This study identifies, by calculation, the strain along [1-100] under uniaxial stress required for the mean nearest-neighbour distance of GaInP2 (P3m1) to equal 2.4735 Å within 0.0007 Å. All runs use GFN1-xTB as implemented in tblite 0.8.0. No settings other than -3, -2, -1 and 0 % were included in the calculations.

Starting at 0 %, we obtain 2.4785 Å.

The present value is too high. Because stretching a crystal usually moves its atoms apart, the appropriate next setting is −2 %, and this yields 2.4722 Å.

The results at −2 % and 0 % bracket the target. A run at −1 %, lying between the two, returns 2.4755 Å.

Although the results for the adjacent settings −2 % and −1 % enclose the target of 2.4735 Å, neither is sufficiently close. The search therefore ends without a match, the best result being 2.4722 Å for −2 %. Interpolating linearly gives an estimate of roughly −1.6 %.